The question here is at which biaxial strain in the (0001) plane the volume per atom of TiSiC2 (P6_3mc) comes to 11.353 Å³, to within 0.030 Å³. Calculations with PET-OMAD-S in UPET are used to find it. Calculations can be run only at the settings -2, -1, 0, +1 and +2 %.

The first run, at +1 %, gives 11.763 Å³. We know that stretching a crystal usually gives it more volume. With the current value too high, this points to -1 % as the next setting, and the run there gives 11.492 Å³.

A linear estimate from the last two runs points to about -2.0 %. The nearest setting we can use is -2 %, and it gives 11.339 Å³. This is within the tolerance, so the search ends here.